Adjusting share of Zr replaced by Hf to reach a target formation energy for La4Zr3O12 (R-3)

At which share of Zr replaced by Hf does the formation energy of La4Zr3O12 (R-3) equal −3.585 eV/atom, within 0.005 eV/atom? PBEsol calculations in VASP are used to answer this. Runs are available at 0, 33.3, 66.7 and 100 % and at no intermediate or further settings.

A first run at 100 % results in −3.640 eV/atom. With the first run at the edge of the range giving too low a value, the search could only move in one direction. 66.7 % was therefore used next and gave −3.615 eV/atom. Drawing a straight line through the last two points puts the target near 27 %. The run at 33.3 %, the nearest available setting, gives −3.596 eV/atom. A linear estimate based on the last two runs gives 14 %. This is rounded to the nearest available setting, 0 %, which gives −3.571 eV/atom. No available setting meets the target. The neighbouring settings 0 % and 33.3 % give results on either side of −3.585 eV/atom, both outside the tolerance. 33.3 % comes closest with −3.596 eV/atom, and linear interpolation places the target at about 19 %.